## Finding a crystal with a given effective hole mass among sheets that contain tin

Our task is to find a crystal. It should have an effective hole mass of 1.83 mₑ, within 0.04 mₑ. The candidates are 9 sheets that contain tin, and we calculate them one by one with PBE+D3(BJ) in CP2K. For each candidate, the band gap has been calculated before. These values are collected below.

| candidate | form | band gap (eV) |
|---|---|---|
| MgSn5O6 | 2 layers | 1.060 |
| SnSe2 | 4 layers | 0.455 |
| GeSnS4 | single layer | 0.994 |
| ZnSn7O8 | 2 layers | 1.304 |
| SnSeS | single layer | 0.902 |
| GeSn2Se6 | single layer | 0.354 |
| GeSn3S8 | single layer | 1.155 |
| Sn2SeS3 | 2 layers | 1.010 |
| SnS2 | 3 layers | 1.277 |

The band gap is a good guide here. For sheets that contain tin, earlier results show that a larger band gap mostly means a larger effective hole mass. We choose candidates with this in mind. First we calculate MgSn5O6. The result is 1.01 mₑ. The target is higher than this. We move to a crystal with a larger band gap. That is ZnSn7O8, at 1.304 eV. The result is 1.83 mₑ. So this crystal matches the target of 1.83 mₑ. We can stop the search now.